The question was at which biaxial strain in the (001) plane the volume per atom of Mg2ZnHgTe3S (Pmm2) reaches 29.32 Å³, to within 0.02 Å³. I've tried to answer it with PBEsol calculations in VASP. I should mention that I'm limited to -1, -0.5, 0, +0.5 and +1 %, and runs at any other setting aren't possible.

Starting at +0.5 %, I obtained 29.39 Å³. So far the value had come out too high. As stretching a crystal usually gives it more volume, the sensible next step was -0.5 %, and that run gave 29.21 Å³. Drawing a straight line through the last two results gives about +0.11 % for the target. The closest setting I could use was 0 %, and there the result was 29.31 Å³. This meets the target of 29.32 Å³. The answer is therefore 0 %, with 29.31 Å³, found in three runs.